A search for a target lattice parameter c of CO2 (rutile) by adjusting the pressure

For CO2 (rutile), the pressure is varied until the lattice parameter c reaches 4.4173 Å within 0.0200 Å, with each run calculated by HSE06+D3 in VASP 6.6.1. The choice is limited to 0, 1.5, 3 and 6 GPa, because runs were possible only at these settings.

The first run, at 0 GPa, gives 4.8175 Å. Up to this point the value was too high. It is known that pressure usually shortens the lattice parameters, so the search moved to 1.5 GPa and obtained 4.6534 Å. The last two runs give a linear estimate of about 3.7 GPa. The nearest setting to this is 3 GPa, where the result is 4.5399 Å. A linear estimate from the last two runs puts the target at about 4.6 GPa, so the next run is at 6 GPa, the nearest setting available. It gives 4.4144 Å. The difference from the target is within the tolerance, and the search was complete after four runs.